## Tuning the volume per atom of In (I4/mmm): a search over share of In replaced by Ga

To find the share of In replaced by Ga giving In (I4/mmm) a volume per atom of 22.84 Å³ (tolerance 0.40 Å³), a series of HSE06 calculations was carried out in the unnamed code. Runs can be carried out at 0, 37.5, 50, 87.5 and 100 %, and nowhere in between.

The first run, at 37.5 %, gives 23.74 Å³. Too high, but with only one point the direction is unclear. A second run at 87.5 % gives 19.62 Å³. The last two runs, joined by a straight line, reach the target at approximately 48 %. The next run is therefore at 50 %, which gives 22.64 Å³. As this is within the tolerance around the target, the search ends.